### Finding the biaxial strain in the (001) plane that gives FeNiB2 (Pmn2_1) the wanted volume per atom

We need the biaxial strain in the (001) plane that brings the volume per atom of FeNiB2 (Pmn2_1) to 7.438 Å³, within 0.020 Å³. Runs are made with LDA in VASP. The run grid is fixed at -2, -1, 0, +1 and +2 %. Points between these settings cannot be run.

Run 1 at +2 % gives 7.707 Å³. It is known that stretching a crystal usually gives it more volume. The value is too high, so 0 % is the next setting. It gives 7.526 Å³. The last two points, joined by a straight line, hit the target near −1.0 %. Next run: −1 %. Result: 7.439 Å³. This falls within the tolerance, and the search is done.

All runs are listed below in the order they were made.

```
strain (%)  volume per atom (Å³)
2                          7.707
0                          7.526
−1                         7.439
```